The aim is to find the share of Na replaced by Li at which NaVO3 (C2/c) has a formation energy of −2.361 eV/atom to within 0.002 eV/atom. Each run is a PBEsol calculation in VASP 6.6.1. No settings other than 0, 25, 50, 75 and 100 % can be run.

The first run, at 100 %, gives −2.406 eV/atom. Since the first run, at the extreme setting, came out too low, the search can only move in one direction. 75 % comes next and gives −2.392 eV/atom. The last two runs, joined by a straight line, point to about 20 %. At 25 %, the nearest setting available, the result is −2.364 eV/atom. The change was in the right direction but too small, so the next run is at 0 %. It gives −2.355 eV/atom. The search ends without a match. The results at 0 % and 25 %, which are neighbours among the available settings, bracket −2.361 eV/atom, yet both fall outside the tolerance. 25 % comes closest, at −2.364 eV/atom. Linear interpolation puts the target near 17 %.